Finding the biaxial strain in the (001) plane that gives VRh2Sn (I4/mmm) the wanted volume per atom

Goal: find the biaxial strain in the (001) plane at which the volume per atom of VRh2Sn (I4/mmm) reaches 15.36 Å³, within 0.01 Å³. Calculations with PET-OMat-S in UPET answer this. We can run at -0.5, 0, +0.5 and +1 %, nothing in between.

At 0 % the result is 15.43 Å³.

Next run: -0.5 %, chosen because the value is too high and stretching a crystal usually gives it more volume. It gives 15.36 Å³. Target reached within the tolerance after two runs, so no further runs are needed.